### Search for the pressure that yields a target volume per atom in AlFeBi2O6 (P4/mmm)

The pressure at which the volume per atom of AlFeBi2O6 (P4/mmm) reaches 10.42 Å³, within 0.02 Å³, is determined from PBEsol calculations performed with the unnamed plane-wave code. Only the settings 0, 1.5, 3, 4.5 and 6 GPa were accessible to the calculations.

The search is started at 4.5 GPa, where 10.49 Å³ is obtained. Because pressure lowers the volume per atom and the current value was too high, 6 GPa was chosen for the next run, giving 10.42 Å³. The result falls within the tolerance, and the search was terminated at this point.